At what biaxial strain in its plane does Bi4Sb2Te9 (single layer) have a film height of 7.544 Å, within 0.009 Å? Calculations with PET-OMat-S+D3(BJ) in UPET answer this. Of all possible settings, only -1, -0.5, 0, +0.5 and +1 % are covered by calculations.

The first run, at +1 %, gives 7.409 Å. Too low a value at the very first setting, which lies at one end of the range, leaves settings on one side only. Of these, +0.5 % is tried next and gives 7.453 Å. A straight line through the last two runs reaches the target at about -0.53 %. The nearest available setting is -0.5 %, which gives 7.542 Å. With that, the result lies within the tolerance, and the search stops after three runs.